We look for an elastic constant C13 of 27.15 GPa, within 4.00 GPa, among 11 crystals that contain indium. Each candidate is calculated separately. The method is r2SCAN, the unnamed program. The mean nearest-neighbour distance of every candidate is known from earlier calculations. Here they are.

```
candidate    structure  mean nearest-neighbour distance (Å)
Al3InO6             R3                                 1.89
Ga2InSbAs2        P3m1                                 2.54
AlGa3In2Sb6       P3m1                                 2.69
GaIn2BiO6           R3                                 2.07
AlInCu2O4        P-3m1                                 1.90
MnGaInTe4          I-4                                 2.68
In4SbAs2P         P3m1                                 2.64
Sc2InN3          P-3m1                                 2.26
Al2InAs2P         P3m1                                 2.44
AlIn3N4           R-3m                                 2.24
ScInO3             R32                                 2.10
```

The mean nearest-neighbour distance helps us here. In earlier results for crystals that contain indium, crystals with a larger mean nearest-neighbour distance mostly had a lower elastic constant C13.

First we calculate AlIn3N4. Its elastic constant C13 is 96.54 GPa.

The value is above the target. Next comes AlGa3In2Sb6, whose mean nearest-neighbour distance is larger at 2.69 Å. The result is 22.42 GPa.

The value is below the target. Next comes In4SbAs2P, whose mean nearest-neighbour distance is smaller at 2.64 Å. The result is 29.29 GPa.

It is within the tolerance, so the search ends with this crystal.